Searching crystals of space group Pmmm that contain gallium for a wanted density of states near the Fermi level

Here the search runs over crystals, not settings: 11 crystals of space group Pmmm that contain gallium, each calculated in turn with PBE in VASP, until one has a density of states near the Fermi level of 0.430 states/eV per atom within 0.020 states/eV per atom.

Here is the volume per atom of each candidate, as found in earlier calculations.

| candidate | volume per atom (Å³) |
|---|---|
| Cr3GaB4 | 8.8 |
| Ga2Ni3Ag3 | 14.3 |
| Mn2Al4GaNi | 13.7 |
| Al3GaAu2 | 19.4 |
| Li2Al3Ga | 17.8 |
| HfTaGa4 | 17.3 |
| HfVGa4 | 16.6 |
| Ga2Fe3Ag3 | 14.9 |
| Al3GaCu2 | 16.5 |
| Ti2AlGa | 16.0 |
| Ga2Co3Ag3 | 14.6 |

We can use a trend from earlier results: in crystals of space group Pmmm that contain gallium, a larger volume per atom usually comes with a lower density of states near the Fermi level.

1. Candidate one is Ga2Fe3Ag3, and its density of states near the Fermi level is 0.729 states/eV per atom.
2. Too high. We pick a crystal with a larger volume per atom, Al3GaAu2 (19.4 Å³), and get 0.390 states/eV per atom.
3. From the last two results, a linear estimate gives a volume per atom of about 18.9 Å³. We take Li2Al3Ga, the nearest remaining crystal at 17.8 Å³, and get 0.369 states/eV per atom.
4. Against the rule of thumb, Li2Al3Ga took us away from the target. The volume per atom alone does not decide the result, so the search goes on. Since the value is too low, the next candidate has a smaller volume per atom: HfVGa4 with 16.6 Å³, giving 0.505 states/eV per atom.
5. Fitting a straight line to the last two points suggests a volume per atom of about 17.3 Å³. The candidate closest to that is HfTaGa4 (17.3 Å³): 0.417 states/eV per atom.

This crystal meets the target within the tolerance, and the search ends after five runs.